**Which of the crystals of space group P3m1 has the desired Debye temperature?**

One at a time, 14 crystals of space group P3m1 are examined with PET-OMat-S in UPET 0.3.1 to find a crystal whose Debye temperature comes to 463.6 K, within 10.0 K.

Previous calculations have established the volume per atom of all the candidates, which are summarised in the table below.

| candidate | volume per atom (Å³) |
|---|---|
| EuGeN2 | 16.3 |
| Si3Sn2C | 21.3 |
| CuAg | 15.0 |
| MnCrSeS | 16.6 |
| NiAuSnBi | 21.6 |
| AlPtIr | 14.7 |
| B3BiSbAs | 17.8 |
| In2Pd2Bi | 22.4 |
| InB2AsP2 | 16.5 |
| In3SbAsP | 30.8 |
| Ta2W4CN5 | 10.5 |
| Ta4WCN4 | 10.9 |
| TaNbN | 13.7 |
| In3Sb2P | 33.1 |

Previous results for crystals of space group P3m1 reveal that the volume per atom and the Debye temperature tend to move in opposite directions, those with a larger volume per atom mostly having a lower Debye temperature. This helps to narrow the search.

The first candidate is NiAuSnBi, whose Debye temperature comes out as 188.0 K. The result falls short of the target, and the search turns to a smaller volume per atom. The choice is Ta2W4CN5, at 10.5 Å³, which yields 566.5 K. Linear estimation gives a volume per atom of about 13.5 Å³ for the target. Among the candidates left, TaNbN lies nearest at 13.7 Å³, and its result is 380.1 K. The target should lie near a volume per atom of 12.3 Å³, by a straight line through the last two results. Ta4WCN4 has 10.9 Å³, the nearest value left. The calculation gives 541.2 K. The search ends without a candidate to propose. Its guiding rule and the values computed so far narrow the volume per atom of the desired crystal to the range from 10.9 Å³ to 13.7 Å³, and no candidate left untried falls inside it. Of the crystals examined, Ta4WCN4 came closest, at 541.2 K.